Calculations with PBE in Quantum ESPRESSO 7.5 were used to find the pressure at which the volume per atom of LaLuAl2O6 (I-42m) is 9.98 Å³, within 0.03 Å³. There are no runs outside 0, 3, 6 and 12 GPa, so intermediate settings cannot be checked.

A first run at 3 GPa yields 10.39 Å³. The last value is too high, and pressure lowers the volume per atom. The next setting is therefore 12 GPa, with a result of 9.97 Å³. That meets the target: 12 GPa gives 9.97 Å³, after two runs. If exactly 9.98 Å³ is wanted, interpolating the runs gives roughly 11.79 GPa.